We want to know the share of Hf replaced by Zr at which HfN (rock salt) has a mean nearest-neighbour distance of 2.282 Å, to within 0.002 Å. The runs below were done with SevenNet-0 in SevenNet. Results can be looked up for the settings 0, 25, 50, 75 and 100 %, but not for any intermediate setting.

We start at 0 %, which gives 2.269 Å.

With the first run at the edge of the range and its value too low, there is just one direction left. We continue with 50 % and obtain 2.288 Å.

A straight line through the two latest points meets the target at roughly 34 %, so the next run is at the nearest available setting, 25 %. It yields 2.279 Å.

The target of 2.282 Å lies between the results for 25 % and 50 %, two neighbouring settings, and neither comes close enough. The best available is 25 % at 2.279 Å. Interpolating linearly between them puts the target at roughly 33 %.